The task is to find the pressure at which GeC (P6_3/mmc) has a density of 4.405 g/cm³. A deviation of 0.020 g/cm³ is allowed. Each run is a calculation with rev-vdW-DF2, done in Quantum ESPRESSO. A calculation is possible at 0, 0.5, 1, 1.5 and 2 GPa, but at no other setting.

We start at 0.5 GPa. The result is 4.449 g/cm³. The value so far is too high. We know that pressure raises the density. So the next setting is 0 GPa, on the side this points to. It gives 4.374 g/cm³. The search ends without a match. The results for 0 GPa and 0.5 GPa lie on either side of 4.405 g/cm³. Both miss the tolerance. We report 0 GPa, which comes closest with 4.374 g/cm³. Drawing a straight line between the two results gives about 0.21 GPa for the target.